Calculations with PBEsol in VASP are performed on one candidate at a time to find which of 11 crystals of space group I-4m2 that contain boron has a mean nearest-neighbour distance of 2.10 Å, within 0.02 Å. Each candidate's mean atomic mass, already known, is given in the table below.

| candidate | mean atomic mass (u) |
|---|---|
| Ga3B2N5 | 30.08 |
| TiBN2Cl | 24.43 |
| FePtB2 | 68.14 |
| WMoB2 | 75.35 |
| ZrBN2Cl | 33.10 |
| In2BAsP2 | 62.89 |
| FeCoB2 | 34.10 |
| AlB2As3 | 45.56 |
| AlB2AsP2 | 30.91 |
| In2BSb2P | 85.82 |
| HfBN2Cl | 50.55 |

Earlier results indicate that, within crystals of space group I-4m2 that contain boron, the mean nearest-neighbour distance mostly rises with the mean atomic mass: those with a higher mean atomic mass have a larger mean nearest-neighbour distance. The search was directed on this basis. The first candidate is TiBN2Cl, for which a mean nearest-neighbour distance of 1.74 Å is obtained. The result lies below the target. Accordingly, HfBN2Cl, whose mean atomic mass of 50.55 u is higher, is calculated next and gives 1.78 Å. To raise the result, a crystal with a higher mean atomic mass is selected: In2BSb2P (85.82 u). Its calculation yields 2.46 Å. A straight-line estimate through the latest two results gives a mean atomic mass of about 67.15 u. Of the candidates not yet calculated, FePtB2 lies nearest, at 68.14 u, and yields 2.00 Å. The last two results, joined by a straight line, indicate a mean atomic mass of approximately 71.98 u. The candidate closest to this, WMoB2 (75.35 u), gives 2.09 Å. The target of 2.10 Å is reached within the tolerance, and the search was completed after five runs with this crystal.